# Searching among crystals of space group I4/mmm for a target phonon-limited resistivity at 300 K

Here we search 9 crystals of space group I4/mmm for a phonon-limited resistivity at 300 K of 10.2 μΩ cm within 1.0 μΩ cm. We run PBEsol calculations in the unnamed code, one candidate after the other.

For each candidate, the Fermi velocity is known from previous calculations. We list these values first.

```
candidate  mean Fermi velocity (×10⁵ m/s)
VSi2                                  5.1
Ag3Pd                                 9.8
Pd3Pt                                 2.7
Nb2Ru                                 4.1
TaGa3                                 3.7
Ta2CuIr                               4.5
TaSi2                                 7.6
NbRe2                                 6.3
Cu3Au                                10.2
```

Earlier results for crystals of space group I4/mmm show that those with a higher Fermi velocity mostly have a lower phonon-limited resistivity at 300 K. We use this to guide the choice.

The search starts at Ta2CuIr, and the phonon-limited resistivity at 300 K we obtain is 23.0 μΩ cm.

Too high. We therefore choose TaSi2, with a higher Fermi velocity of 7.6 ×10⁵ m/s, and obtain 9.7 μΩ cm.

This result agrees with 10.2 μΩ cm within the tolerance, and the search ends with this crystal after two runs.